We wish to know the biaxial strain in the (0001) plane at which the density of Se (P3_121) comes to 5.498 g/cm³, give or take 0.010 g/cm³. Calculations with PBE+D3(BJ), carried out in Quantum ESPRESSO, will settle the question. Runs are available at -2.4, -1.6, -0.8 and 0 % only, so the answer must be sought among these settings.

The first run, at 0 %, gives 5.373 g/cm³.

Our value is too low at this stage. Since stretching a crystal usually lowers its density, the next setting to try is -1.6 %, and it gives 5.500 g/cm³.

This meets the target of 5.498 g/cm³ within the tolerance, and the search ends after two runs.

Interpolated between the runs, the setting for exactly 5.498 g/cm³ comes out at about -1.575 %.